Among 10 crystals of space group R3m, I searched for the one whose degree of spin polarisation near the Fermi level is 36.1 %, with a tolerance of 4.0 %. I calculated the degree of spin polarisation near the Fermi level for each candidate in turn using PBEsol in GPAW.

From earlier calculations, I already knew the mean nearest-neighbour distance of each candidate. These values are listed here:

```json
[
  {"candidate": "CoAgBr2", "mean nearest-neighbour distance (Å)": 2.443},
  {"candidate": "CrCdTe2", "mean nearest-neighbour distance (Å)": 2.694},
  {"candidate": "CdCoSe2", "mean nearest-neighbour distance (Å)": 2.395},
  {"candidate": "MnInH3", "mean nearest-neighbour distance (Å)": 1.840},
  {"candidate": "CdCoS2", "mean nearest-neighbour distance (Å)": 2.271},
  {"candidate": "V2CoNiSi2", "mean nearest-neighbour distance (Å)": 2.322},
  {"candidate": "Pt2Re2SnSb", "mean nearest-neighbour distance (Å)": 2.615},
  {"candidate": "Mn2Pt2SnSb", "mean nearest-neighbour distance (Å)": 2.638},
  {"candidate": "TaMnB4", "mean nearest-neighbour distance (Å)": 1.905},
  {"candidate": "KVS2", "mean nearest-neighbour distance (Å)": 2.592}
]
```

Among crystals of space group R3m, a larger mean nearest-neighbour distance mostly goes with a higher degree of spin polarisation near the Fermi level, according to earlier results. This helped me decide which candidate to try.

My first calculation was for CoAgBr2, with a result of 96.8 %.

Since the result was above the target, I moved to a smaller mean nearest-neighbour distance and tried MnInH3 (1.840 Å), which gave 0.3 %.

This was too low, so I chose a crystal with a larger mean nearest-neighbour distance next: CdCoS2, whose mean nearest-neighbour distance is 2.271 Å. It gave 4.4 %.

Because the result was too low, I looked for a larger mean nearest-neighbour distance and chose CdCoSe2 at 2.395 Å. I got 26.8 %.

In the end, the search gave no crystal in the range I needed. My results and the search rule placed the wanted mean nearest-neighbour distance between 2.395 Å and 2.443 Å, and none of the candidates still open to me has a value there. The nearest result I obtained belongs to CdCoSe2, with 26.8 %.